### Searching crystals with the Heusler structure that contain tin for a wanted bulk modulus

The task is to find a crystal among 10 crystals with the Heusler structure that contain tin whose bulk modulus is 130 GPa. A deviation of 6 GPa is allowed. We calculate one candidate after another with PBEsol in the unnamed code.

Previous calculations provide the formation energy for all candidates. They are listed in the following table.

| candidate | formation energy (eV/atom) |
|---|---|
| AlFe2Sn | -0.08 |
| CoRu2Sn | 0.16 |
| Ac2ZnSn | -0.44 |
| LiAg2Sn | -0.25 |
| MgNi2Sn | -0.30 |
| AgPd2Sn | -0.41 |
| VMn2Sn | -0.06 |
| LiNi2Sn | -0.29 |
| MnNi2Sn | -0.16 |
| Ni2AgSn | -0.09 |

For crystals with the Heusler structure that contain tin, earlier results link two properties. A higher formation energy mostly comes with a higher bulk modulus. We pick candidates with this in mind.

The first candidate is VMn2Sn. Its bulk modulus comes out as 213 GPa. We are above the target. Next is MgNi2Sn, with a lower formation energy of -0.30 eV/atom. Its result is 129 GPa. The tolerance is met. We have found the crystal we were looking for.